# Screening crystals that contain tellurium for a prescribed effective hole mass

Among 9 crystals that contain tellurium, we seek one with an effective hole mass of 0.31 mₑ within 0.01 mₑ. The effective hole mass is calculated for one candidate at a time with TPSS in VASP 6.6.1. Prior to these calculations, all structures had been relaxed using r2SCAN. Earlier calculations provide the band gap for every candidate, as summarised in the following table.

| candidate | band gap (eV) |
|---|---|
| Zn3TeSeS (Imm2) | 1.3 |
| Mg3Zn2CdTe6 (P31m) | 1.5 |
| Mg3Be2CdTe6 (Cm) | 2.4 |
| Mg3ZnCd2Te6 (P31m) | 1.5 |
| Zn5Te4Se (Imm2) | 1.2 |
| Cd3TeSeS (Imm2) | 0.7 |
| MgZnCd2Te4 (Cm) | 1.3 |
| Cd5Te4Se (Imm2) | 0.7 |
| Mg6Te4SeS (P3) | 2.3 |

Within crystals that contain tellurium, a larger band gap has mostly been found together with a larger effective hole mass in previous results, and this observation informs which candidate is examined next.

1. We begin with Mg6Te4SeS, for which the effective hole mass comes out as 0.52 mₑ.
2. The value lies above the target. The next candidate, Zn5Te4Se, has a smaller band gap of 1.2 eV and gives 0.22 mₑ.
3. The result being too low, the search proceeds to Mg3Zn2CdTe6, whose band gap of 1.5 eV is larger. It returns 0.31 mₑ.

This identifies the crystal sought, and no further candidates need to be examined.